The question here concerns Ag5PS4Cl2 (Amm2): for what share of Cl replaced by I is its mean nearest-neighbour distance equal to 2.3659 Å, within 0.0020 Å? I address it with PBE, as implemented in VASP. Calculations are available only at the following settings: 0, 25, 50, 75 and 100 %.

The run at 0 %, with which I began, gives 2.3521 Å. I began at one end of the range of settings, and the result there was too low. All remaining candidates lie on the opposite side, so the second run uses 25 %. It gives 2.3654 Å. That is close enough to 2.3659 Å, and the search is complete.